## Screening crystals that contain caesium by band gap

Among 10 crystals that contain caesium, we look for one with a band gap of 6.024 eV, to within 0.200 eV. Candidates are calculated one after another with PBE+D3(BJ) in ABINIT. For each candidate, the volume per atom is already available from previous calculations:

| candidate | structure | volume per atom (Å³) |
|---|---|---|
| Cs2SiF6 | Fm-3m | 20.04 |
| Cs2SnBr6 | Fm-3m | 35.89 |
| Cs2SnI6 | Fm-3m | 43.71 |
| CsClO3 | R3m | 20.17 |
| Cs2GeF6 | Fm-3m | 20.83 |
| Cs2PbF6 | Fm-3m | 22.75 |
| CsAu | CsCl type | 37.96 |
| CsBr | CsCl type | 40.03 |
| Cs2BrCl | Heusler | 37.93 |
| CsCl | CsCl type | 35.57 |

Within crystals that contain caesium, earlier results show that candidates with a larger volume per atom mostly have a smaller band gap. The next candidate is chosen accordingly.

The search begins with Cs2PbF6, which gives 3.742 eV. The value is below the target. The next candidate, Cs2SiF6, has a smaller volume per atom of 20.04 Å³ and yields 7.038 eV. A straight line through the last two results puts the target at a volume per atom of about 20.87 Å³. Of the remaining candidates, Cs2GeF6 comes nearest (20.83 Å³). It gives 6.064 eV. The result is within the tolerance, so this is the crystal that was looked for.